Which value of the thickness of a film with (110) faces gives CdSe (zinc blende) the wanted band gap

The aim was a band gap of 2.41 eV for CdSe (zinc blende), within 0.02 eV, by varying the thickness of a film with (110) faces. Calculations used HSE06 in VASP 6.6.1. All structures were first relaxed with PBEsol. Only 6.4, 8.6, 10.7 and 12.9 Å are available as settings for the runs.

The run at 12.9 Å gives 2.10 eV. Since the first run used an extreme setting and came out too low, the search could only continue in one direction. 10.7 Å was next and gave 2.19 eV. We went further in the same direction, to 8.6 Å. This gives 2.32 eV. The value moved toward the target but did not reach it. The next run, at 6.4 Å, gives 2.42 eV. This is within the tolerance, and the search ends.